The minimum direct gap of LiTi2AlO6 (Pmm2) should come to 1.85 eV, within 0.06 eV. The question is which pressure achieves this. Runs with r2SCAN in VASP 6.6.1 are used to find out. The crystal structures were relaxed beforehand with PBE. Settings are fixed in advance. They are 0, 3, 6 and 9 GPa, and runs are possible at these only.

The opening run uses 0 GPa. It yields 3.52 eV. The first run used the setting at one end of the range. Its value was too high. Only settings on one side remain. The next run uses 6 GPa. It gives 1.99 eV.

Right direction, too small a step. The search continues at 9 GPa. It gives 1.83 eV. The target is met. The search ends here, after three runs. Exactly 1.85 eV would lie at about 8.62 GPa. This follows from interpolation between the runs.